## Worked exercise: finding the strain along [001] under uniaxial stress that gives CaSn3 (Cu3Au type) a chosen mean nearest-neighbour distance

We want the strain along [001] under uniaxial stress at which CaSn3 (Cu3Au type) has a mean nearest-neighbour distance of 3.3422 Å. A deviation of up to 0.0020 Å is acceptable. The calculations use r2SCAN in VASP. Only the settings 0, +1, +2 and +3 % are available for the calculations.

Start with a run at 0 %. This gives 3.3530 Å. The first setting lies at the end of the range. Its value is too high. So the search continues on the one side that is left, with +1 %. This gives 3.3417 Å. The result agrees with the target 3.3422 Å within the tolerance. We stop after two runs.